This entry records a search for the pressure that brings the mean nearest-neighbour distance of Ba3Sn2Te7 (I4/mmm) to 2.9973 Å, with a tolerance of 0.0020 Å. Each run uses PBEsol in the unnamed plane-wave code. The settings open to calculation are limited to 0, 0.5, 1 and 2 GPa.

The search begins at 1 GPa, which gives 2.9932 Å.

At this stage the result is too low. It is known that pressure usually brings the atoms closer together, so the search moved to 0.5 GPa, which gave 3.0029 Å. The search stops here with no setting inside the tolerance. Between the neighbouring settings 0.5 GPa and 1 GPa the result passes 2.9973 Å, and a straight line through the two results reaches it at roughly 0.79 GPa. The closest actual result is that of 1 GPa, 2.9932 Å.